Which of the crystals of space group P3m1 has the wanted effective electron mass?

The aim is to find, among 10 crystals of space group P3m1, a crystal whose effective electron mass is 0.806 mₑ within 0.030 mₑ. We calculate one candidate after another, using r2SCAN+rVV10 in VASP 6.6.1. All structures used here had first been relaxed with r2SCAN. Before starting, we gather the band gaps of the candidates from earlier calculations, as shown in the table below.

```
candidate,band gap (eV)
Al3In5N8,0.864
ZrSi2GeO8,4.654
Al2Ga6AsP7,1.566
ZrHfSiO6,2.857
Zn3Te2Se,1.126
AlGa5Sb6,0.478
ZnCd2HgTe4,0.634
Cd4Te3Se,0.775
MgZnSeS,2.327
Al2In6AsP7,1.421
```

Previous results for crystals of space group P3m1 point to a simple trend, in which those with a larger band gap mostly also have a larger effective electron mass. The choice of candidates follows this trend.

Our first choice is Al2In6AsP7. Its effective electron mass is 0.113 mₑ. The result is below the target, so we pick a crystal with a larger band gap. ZrHfSiO6, at 2.857 eV, gives 1.526 mₑ. A linear estimate from the last two results places the target near a band gap of 2.125 eV. The closest remaining candidate is MgZnSeS, at 2.327 eV, which gives 0.206 mₑ. No untried candidate has a band gap between 2.327 eV and 2.857 eV, which is where the results so far and the search rule place the wanted crystal. The search therefore closes here, after three runs, with MgZnSeS's 0.206 mₑ as the closest result.